Calculations with PBE in ABINIT are used to identify the shear strain between [100] and [010] that brings the band gap of YSc2InN4 (P2/m) to 0.700 eV, within 0.004 eV. The calculations rest on crystal structures obtained beforehand by relaxation with PBEsol. The set of permitted settings comprises 0, +1.5, +3 and +4.5 % and nothing beyond these.

An initial calculation at 0 % yields 0.779 eV. At the limit of the range the value obtained was higher than required. The search therefore moves inward to +3 %, for which the calculation gives 0.736 eV. A straight line fitted to the last two values meets the target at approximately +5.5 %. The run at +4.5 %, the setting closest to this estimate, returns 0.699 eV. The value falls within the accepted tolerance, which brings the search to an end after three runs.